Target: a volume per atom of 12.2 Å³ for NbO2 (I4_1/amd), with a tolerance of 0.1 Å³. The setting to vary is the biaxial strain in the (001) plane, and the calculations use PBEsol in Quantum ESPRESSO. We can only run the calculations at -3, -1.5, 0, +1.5 and +3 %.

First setting: 0 %. Result: 11.6 Å³.

Our value is too low, and stretching a crystal usually gives it more volume. The search therefore moves to +1.5 %, where we get 11.9 Å³.

From the last two runs, a linear estimate points to +3.0 %. Rounding to the nearest available setting, we run at +3 % and obtain 12.2 Å³.

That is within the tolerance, and the search ends after three runs.